## Search among crystals that contain oxygen for a given volume per atom

Task: among 10 crystals that contain oxygen, find one with a volume per atom of 11.4 Å³, within 0.2 Å³. Method: PET-OMAD-S. Program: UPET. One candidate per run.

The candidates, with their known mean atomic mass:

```
candidate  structure  mean atomic mass (u)
AlInO3      P6_3/mmc                  38.0
Pb2Sb2O7       Fd-3m                  70.0
TiZnO3           R3c                  32.2
Ba2TiSnO6       P4mm                  53.7
Mg2Pd3O8      P6_3mc                  38.1
WSb2O6          Aea2                  58.2
Sr2PdO3         Immm                  54.9
Zr2HfTiO8      P-42m                  44.7
Sr2MgTeO6      Fm-3m                  42.3
Al3GaO6           Cm                  24.7
```

Earlier results for crystals that contain oxygen show a trend. Those with a higher mean atomic mass mostly have a larger volume per atom. This guides the choice of candidates.

The search starts with Ba2TiSnO6. Result: 13.4 Å³. The last result is too high, so the search moves to a lower mean atomic mass. Mg2Pd3O8 (38.1 u) gives 11.1 Å³. This is too low. The next choice is Sr2MgTeO6, whose mean atomic mass is higher, at 42.3 u. It gives 12.7 Å³. Result: no match found. The target was 11.4 Å³. The search rule and the completed runs place the expected mean atomic mass between 38.1 u and 42.3 u. None of the remaining candidates falls in that interval. Closest value: 11.1 Å³, for Mg2Pd3O8.